**Searching crystals of three elements for a given shear modulus**

I wanted one of 9 crystals of three elements with a shear modulus of 93.5 GPa, within 2.0 GPa. The candidates were calculated one by one with BLYP in VASP. For each candidate, the volume per atom is already available from earlier calculations:

```
candidate                  volume per atom (Å³)
BaZrO3 (cubic perovskite)                  15.7
V2FeW (Heusler)                            13.7
HfGeO4 (Cmmm)                              11.6
BaTiO3 (cubic perovskite)                  13.6
LiZnAs (half-Heusler)                      18.8
BaTaO3 (cubic perovskite)                  14.6
V2FeMo (Heusler)                           13.6
TiNbAl2 (P4/mmm)                           17.1
LiZnP (half-Heusler)                       16.7
```

Among crystals of three elements, the earlier data show volume per atom and shear modulus mostly moving in opposite directions: a larger volume per atom usually means a lower shear modulus. The choice of candidates follows that.

First up: BaZrO3, with a shear modulus of 87.4 GPa.

That's too low, so next is a crystal with a smaller volume per atom: BaTaO3, at 14.6 Å³. It gives 87.3 GPa.

BaTaO3 went in the opposite direction to what the volume per atom suggested, so the volume per atom is only a rough guide. Since the result is below the target, I picked a crystal with a smaller volume per atom, V2FeW with 13.7 Å³, and got 92.7 GPa.

This one meets the target of 93.5 GPa, so the search ends here after three runs.